Biaxial strain in the (0001) plane as a route to a target electronic permittivity in Si3Ge3N8 (R3)

For Si3Ge3N8 (R3), we seek the biaxial strain in the (0001) plane at which the electronic permittivity comes to 5.23 within 0.01, using PBEsol calculations in Quantum ESPRESSO. Calculations are available only at -1.5, -0.75, 0, +0.75 and +1.5 %, so the answer must be chosen from these settings.

In the first run, at −1.5 %, the value obtained is 5.14. A value below the target at the extreme first setting leaves only the settings on one side. Of these, 0 % comes next and yields 5.19. A linear estimate places the target at about +1.20 %. At +1.5 %, the nearest available setting, the result is 5.27. A linear estimate from the last two results puts the target at about +0.75 %, so the run is made at +0.75 %, the closest setting available, and gives 5.22. With this result inside the tolerance, the search stops.

The following table summarizes every run in the sequence in which it was carried out.

| strain (%) | electronic relative permittivity |
|---|---|
| −1.5 | 5.14 |
| 0 | 5.19 |
| 1.5 | 5.27 |
| 0.75 | 5.22 |